### Progress on a search of crystals of two elements by minimum direct gap

Using PBE in VASP, we calculate the minimum direct gap of 14 crystals of two elements one at a time until we find one at 2.440 eV, within 0.100 eV. Before these calculations, the structures had already been relaxed with r2SCAN. For each candidate we already know the mean atomic mass, as shown below.

| candidate | structure | mean atomic mass (u) |
|---|---|---|
| YN | rock salt | 51 |
| In2O3 | P-3m1 | 56 |
| ZrO2 | P4_2/nmc | 41 |
| SiC | zinc blende | 20 |
| SiGe | P3m1 | 50 |
| Ta2O5 | Pmmn | 63 |
| K2O | antifluorite | 31 |
| SiC | P6_3mc | 20 |
| Nb2O5 | P2/m | 38 |
| TiO2 | P4_2/mnm | 27 |
| SiC | Cm | 20 |
| In2O3 | C2/m | 56 |
| GeO2 | rutile | 35 |
| SiGe5 | I-4m2 | 65 |

A useful guide comes from earlier results for crystals of two elements: where the mean atomic mass is higher, the minimum direct gap is mostly smaller. Our first calculation was for SiC (P6_3mc). Its minimum direct gap is 3.347 eV. That is too high, so the next candidate should have a higher mean atomic mass. We chose K2O, whose mean atomic mass is 31 u, and it gives 2.411 eV. This is within the tolerance, so this crystal is the one sought.